## Formation energy across crystals that contain magnesium and the search for a target value

Which of these 15 crystals that contain magnesium has a formation energy of -3.2862 eV/atom, within 0.1000 eV/atom? To find out, I calculate the formation energy for one candidate at a time with MACE-MPA-0 in MACE. From earlier calculations, the volume per atom of each candidate is already known. Here they are:

```
candidate    structure  volume per atom (Å³)
Ba4MgZr5O15       Cmmm                15.132
Mg2GeO4          P-3m1                11.388
MgZn2S3          P-3m1                16.896
Mg4ZnO5           C2/m                 9.738
Mg3Pd3P4         P-43m                19.391
LiMg2Zn        Heusler                18.017
MgCd2Ag4Sn        R-3m                19.791
Mg2HfSnO6         I4/m                12.324
Mg3CO             Cmme                14.016
Mg6ZnS7          I-4m2                22.771
Mg3Cd2O5          Immm                11.288
MgSi2GeP4          I-4                21.458
Mg3Zn2O5          R-3m                 9.859
MgCd5O6           P31m                16.115
Mg2Ni           P6_222                17.318
```

In earlier results for crystals that contain magnesium, the ones with a larger volume per atom were mostly also the ones with a higher formation energy, and that guided the order of the search.

Starting with Mg6ZnS7, the result was -1.3301 eV/atom.

The result lies above the target. The next candidate was Ba4MgZr5O15, with a smaller volume per atom of 15.132 Å³, and it gave -3.2191 eV/atom.

That matches the target of -3.2862 eV/atom within the tolerance, so this is the crystal I was looking for. It took two runs to find it.